Crystals of space group Cm with a given transverse speed of sound

Which of 11 crystals of space group Cm has a transverse speed of sound of 2.2 km/s, within 0.1 km/s? The transverse speed of sound is calculated for one candidate at a time with MACE-MPA-0 in MACE 0.3.16. The candidates, with their known mean atomic mass:

| candidate | mean atomic mass (u) |
|---|---|
| SiGe4Sn3C2 | 69.88 |
| Mg3ZnCd2O6 | 38.26 |
| HfCrCN | 64.13 |
| MgSnS3 | 47.84 |
| GaIn2Sb3 | 110.77 |
| GaIn2P3 | 65.38 |
| GaIn2As3 | 87.35 |
| Si13Ge | 31.27 |
| MgZnGe2O6 | 33.09 |
| AlGa2InSe6 | 75.51 |
| GaIn2N3 | 56.90 |

In earlier results for crystals of space group Cm, those with a higher mean atomic mass mostly showed a lower transverse speed of sound. Candidates are chosen with this in mind.

The first calculation, of MgZnGe2O6, yields 3.4 km/s. To lower the result, SiGe4Sn3C2, with a higher mean atomic mass of 69.88 u, is calculated next: 2.3 km/s. It is thus the crystal sought, found after two runs.